Determination of the biaxial strain in the (0001) plane that yields a prescribed volume per atom in ZrHfVN3 (P3m1)

A sequence of runs with PET-OMat-S in UPET is carried out to identify the biaxial strain in the (0001) plane at which the volume per atom of ZrHfVN3 (P3m1) equals 10.83 Å³ within 0.02 Å³. The settings considered here are restricted to -2.4, -1.6, -0.8 and 0 %.

The first run, at 0 %, yields 10.96 Å³. It is known that stretching a crystal usually gives it more volume. With the current value too high, the calculation was therefore repeated at -1.6 %, which yielded 10.77 Å³.

A straight line through the last two runs reaches the target at about -1.09 %. The nearest available setting, -0.8 %, gives 10.87 Å³. The results for -1.6 % and -0.8 % lie on either side of 10.83 Å³, and no other settings are available between them. Since both miss the tolerance, the search is concluded without success. The closer result, 10.87 Å³, belongs to -0.8 %, and a linear estimate places the target near -1.12 %.